Our aim is to find the share of Na replaced by Li at which Na6CdBr8 (Fm-3m) has a band gap of 3.28 eV, within 0.01 eV. To this end we carry out a series of PBEsol calculations in GPAW 26.7.0. We should keep in mind that runs are possible only at 0, 33.3, 50, 83.3 and 100 %.

Starting at 100 %, we obtain 3.20 eV. A value that is too low at an end of the range tells us which way to go, since settings exist on one side only. The next step is 50 %, and this run gives 3.28 eV. The result therefore lies close enough to the target of 3.28 eV, and we stop after two runs.